Which of 14 gallium-doped crystals has a change in volume per atom of -1.19 %, within 0.10 %? To answer this, we run GFN1-xTB calculations in tblite, one candidate at a time. Each candidate's distance to the site's neighbours is known from earlier calculations. The values are as follows.

| candidate | crystal structure | defect | mean distance to neighbours (Å) |
|---|---|---|---|
| BN | wurtzite | Ga-doped, cell of 72 atoms | 1.800 |
| Ge3Sn | Fmm2 | Ga-doped, cell of 32 atoms | 2.557 |
| Si5SnC6 | P3m1 | Ga-doped, cell of 36 atoms | 2.068 |
| SiGe11 | P3m1 | Ga-doped, cell of 48 atoms | 2.538 |
| Si5Sn3 | Amm2 | Ga-doped, cell of 32 atoms | 2.645 |
| Si3SnC4 | P3m1 | Ga-doped, +1.5% biaxial strain in the (0001) plane, cell of 32 atoms | 2.047 |
| SiGe6C | P3m1 | Ga-doped, cell of 32 atoms | 2.485 |
| Ge11Sn5 | Pmm2 | Ga-doped, cell of 32 atoms | 2.554 |
| RuO2 | P4_2/mnm | Ga-doped, cell of 24 atoms | 1.972 |
| Si2Ge | Cm | Ga-doped, cell of 24 atoms | 2.527 |
| Pd | fcc | Ga-doped, cell of 27 atoms | 2.806 |
| SiGe4C | P3m1 | Ga-doped, cell of 24 atoms | 2.466 |
| Si | I4_1/amd | Ga-doped, +1% biaxial strain in the (001) plane, cell of 54 atoms | 2.501 |
| Ti | hcp | Ga-doped, cell of 36 atoms | 2.962 |

Earlier results for gallium-doped crystals show that those with a larger distance to the site's neighbours mostly have a smaller change in volume per atom. I use this to guide the choice.

Our first calculation treats Ga-doped SiGe6C and gives a change in volume per atom of 0.80 %. This is above the target, so we pick a crystal with a larger distance to the site's neighbours next: Ga-doped Pd, with a distance to the site's neighbours of 2.806 Å. It gives -0.75 %. A linear estimate from the last two results points to a distance to the site's neighbours of about 2.897 Å. Ga-doped Ti comes closest among those left, with 2.962 Å, and gives -1.20 %. That is close enough to -1.19 %, and the search ends with this crystal.